This section looks for the biaxial strain in the (010) plane at which the volume per atom of BaSrHN (Cm) comes to 21.6 Å³ (to within 0.1 Å³). The calculations use r2SCAN in VASP 6.6.1. Runs are possible at -2, -1, 0, +1 and +2 % and at no other settings.

The search starts at 0 %. The result there is 21.3 Å³.

The current value is too low. It is known that stretching a crystal usually gives it more volume, so the appropriate next step is +1 %, for which the value is 21.6 Å³.

The value lies inside the tolerance, so the search finishes with two runs.